Locating a crystal with a set effective electron mass among crystals that contain aluminium

Among 10 crystals that contain aluminium, an effective electron mass of 0.36 mₑ, within 0.02 mₑ, is sought. Each candidate is calculated in turn with SCAN in VASP 6.6.1.

Earlier calculations give the band gap for each candidate, as follows.

| candidate | structure | band gap (eV) |
|---|---|---|
| AlInAsP | P3m1 | 1.24 |
| ZrAl2PbO6 | R32 | 2.46 |
| ScAlBi2O6 | R3 | 3.28 |
| ScAl2BiO6 | R3 | 3.34 |
| Al2GaInN4 | Pm | 2.07 |
| SrZrAl2O6 | P4/mmm | 2.13 |
| AlCuO2 | R-3m | 2.25 |
| Al4As3P | P-43m | 1.65 |
| YAlAsP | R3m | 1.72 |
| Al2InSb3 | I-4m2 | 1.02 |

Earlier results for crystals that contain aluminium show that a larger band gap mostly goes with a larger effective electron mass. This guides the choice of candidates.

The search starts with Al2InSb3, which gives 0.06 mₑ. The result lies below the target, so Al4As3P is tried next, as its band gap is larger (1.65 eV). It gives 0.30 mₑ. The last two results, joined by a straight line, suggest a band gap of about 1.81 eV. The nearest candidate still available is YAlAsP at 1.72 eV. It gives 0.62 mₑ. The three runs ended without a result for 0.36 mₑ. No untried candidate has a band gap between 1.65 eV and 1.72 eV, the range in which the results and the search rule place the wanted crystal. The closest was Al4As3P, with 0.30 mₑ.